Screening of crystals of space group P-6m2 that contain antimony for a target Fermi velocity

The question was which of 8 crystals of space group P-6m2 that contain antimony would reach a Fermi velocity of 8.286 ×10⁵ m/s, to within 0.200 ×10⁵ m/s. To answer it, the Fermi velocity was calculated for one candidate after another with PBE, using FLEUR. The table below gives the mean atomic mass of every candidate, which was known before the search.

| candidate | mean atomic mass (u) |
|---|---|
| InAu2Sb | 157.63 |
| AgAu2Sb | 155.89 |
| GaIr2Sb | 143.98 |
| Pd2BiSb | 135.90 |
| InCu2Sb | 90.92 |
| InCo2Sb | 88.61 |
| InNi2Sb | 88.49 |
| Mn2PbSb | 109.71 |

Earlier results showed a trend for crystals of space group P-6m2 that contain antimony: those with a higher mean atomic mass mostly had a higher Fermi velocity. This guided which candidate was tried.

The first candidate was InNi2Sb, with a calculated Fermi velocity of 6.031 ×10⁵ m/s. The value was too low. The next candidate therefore had a higher mean atomic mass: Mn2PbSb, with 109.71 u, which gave 4.890 ×10⁵ m/s. Contrary to the rule of thumb, the result for Mn2PbSb was further from the target. So the mean atomic mass was not all that counted, and I carried on with the search. To bring the value up, a candidate with a higher mean atomic mass was needed. The choice was AgAu2Sb, at 155.89 u, and its result was 10.692 ×10⁵ m/s. A straight line through the last two results put the target at a mean atomic mass of about 136.74 u. Of the remaining candidates, Pd2BiSb came closest, with 135.90 u, and it gave 8.406 ×10⁵ m/s. The result was within the tolerance, so this crystal was the one looked for.